Which of 13 crystals that contain nitrogen has a band gap of 5.4 eV, within 0.2 eV? The band gap is calculated for one candidate at a time, with r2SCAN+rVV10 in VASP. All geometries had been relaxed with r2SCAN prior to the calculations reported here.

The known values of the mean atomic mass for all candidates are as follows.

```
candidate   structure  mean atomic mass (u)
Hf3CN2         I4/mmm                 95.92
Ga3In2N5          R3m                 50.88
La2HfN2O2       P-6m2                 73.76
Hf4CN3           C2/m                 96.00
Cd2NF           P-3m1                 64.46
AlBN2          Pmc2_1                 16.45
AlB3N4         P6_3mc                 14.43
Zr5C2N3          C2/m                 52.22
Sc3AlGa3N7         Cm                 33.50
Ti4Ta2CN        P-3m1                 72.42
Zr2CN            P3m1                 52.12
BeSiN2         Pca2_1                 16.28
ScAlGa2N4        Cmmm                 33.43
```

Earlier results for crystals that contain nitrogen show that those with a higher mean atomic mass mostly have a smaller band gap. This guides the choice of candidates. For Hf3CN2, the first candidate, the calculated band gap is 0.0 eV. To bring the value up, the search moves to a lower mean atomic mass. With 33.43 u, ScAlGa2N4 is chosen, and it gives 0.9 eV. The value falls short of the target, so the next choice is AlB3N4, whose mean atomic mass is lower at 14.43 u. Its result is 5.5 eV. This crystal meets the target within the tolerance, which ends the search after three runs.